# A survey of crystals that contain ruthenium for a chosen longitudinal speed of sound

The task is to find, among 9 crystals that contain ruthenium, a crystal with a longitudinal speed of sound of 5.369 km/s, give or take 0.030 km/s. Calculations with PBEsol, carried out in the unnamed code, are made for one candidate after another. The following table gives the known mean atomic mass of each candidate.

| candidate | mean atomic mass (u) |
|---|---|
| Ta2AlRu3 (P4/mmm) | 115.3 |
| TiAlRhRu (P4mm) | 69.7 |
| Al3AuRu2 (P4/mmm) | 80.0 |
| Ba2RuSnO6 (Fm-3m) | 59.0 |
| LaRu3B2 (P6/mmm) | 77.3 |
| TiRuGe (P-62m) | 73.9 |
| Ru2WMo (P4/mmm) | 120.5 |
| Al4Co2AgRu (I4/mmm) | 54.3 |
| Al3CuRu2 (Cmmm) | 57.8 |

The choice of candidates is guided by what earlier results show for crystals that contain ruthenium, namely that those with a higher mean atomic mass mostly have a lower longitudinal speed of sound. For the first candidate, Al3AuRu2, the longitudinal speed of sound is found to be 5.818 km/s. Being above the target, the result points toward a higher mean atomic mass, so we calculate Ta2AlRu3 (115.3 u) and find 5.362 km/s. This crystal is therefore the one the search was looking for.